# Tuning the maximum zone-centre vibration frequency of Al5In2Sb6As (Cm) by share of Sb replaced by P

The aim is to find the share of Sb replaced by P at which the maximum zone-centre vibration frequency of Al5In2Sb6As (Cm) reaches 433.4 cm⁻¹, within 1.0 cm⁻¹. This is determined by calculations with PET-MAD-S 1.6 in UPET. The admissible settings for a run are limited to 0, 33.3, 50, 83.3 and 100 %.

A first calculation at 0 % gives a value of 334.5 cm⁻¹.

The value from the first run was too low, and that run already used an extreme setting. So the search can only go one way. 50 % comes next and gives 405.8 cm⁻¹.

A linear estimate from the last two runs places the target near 69 %. The closest available setting is 83.3 %, which gives 434.1 cm⁻¹.

This result lies within the tolerance, and the search ended.